Among 10 crystals that contain zinc, a crystal is sought whose elastic constant C13 equals 36 GPa to within 1 GPa. Candidates are calculated one after the other with LDA in CP2K.

The table below gives, for each candidate, the volume per atom from earlier calculations.

| candidate | structure | volume per atom (Å³) |
|---|---|---|
| ZnGeN2 | R-3m | 9.234 |
| ZnCdTeSe | P3m1 | 27.419 |
| ZnHgS2 | P3m1 | 21.532 |
| ZnSnAsP | P3m1 | 22.906 |
| ZnCd2Se3 | P3m1 | 25.554 |
| ZnHgSe2 | P6_3mc | 24.828 |
| ZnCd2Te3 | P3m1 | 31.428 |
| Zn2TeSe | P-4m2 | 24.511 |
| ZnCd2S3 | P3m1 | 22.402 |
| ZnPbSe2 | R-3m | 22.196 |

Among crystals that contain zinc, a larger volume per atom has mostly gone with a lower elastic constant C13 in earlier results, and the search makes use of this.

The search begins with ZnCd2S3, which gives 49 GPa.

With the value too high, ZnCdTeSe is chosen next for its larger volume per atom of 27.419 Å³. Its result is 36 GPa.

This identifies the crystal sought, after two runs.